We look for the pressure at which the band gap of Sr2ZrSnO6 (Amm2) equals 2.53 eV, allowing a tolerance of 0.05 eV. The answer comes from calculations with vdW-DF-C09 in SIESTA. All structures were first relaxed with PBE. Only then were the listed properties calculated, with a different method. The runs were limited to 0, 2, 4 and 8 GPa, and any answer has to be chosen from among these settings.

We begin at 0 GPa, where the calculation gives 2.09 eV. Run one used an extreme setting and fell short of the target. With only one direction left to try, 4 GPa came next and gave 2.38 eV. A linear estimate from the last two results puts the target near 6.1 GPa. We run the closest available setting, 8 GPa, and obtain 2.65 eV. The target of 2.53 eV lies between the results for 4 GPa and 8 GPa, which are neighbouring settings, but neither result is within the tolerance. The closer of the two is 8 GPa, at 2.65 eV. A straight line between the two results reaches the target at about 6.2 GPa.

Each run mentioned above appears in the table below, listed in the order of execution.

```
pressure (GPa)	band gap (eV)
0	2.09
4	2.38
8	2.65
```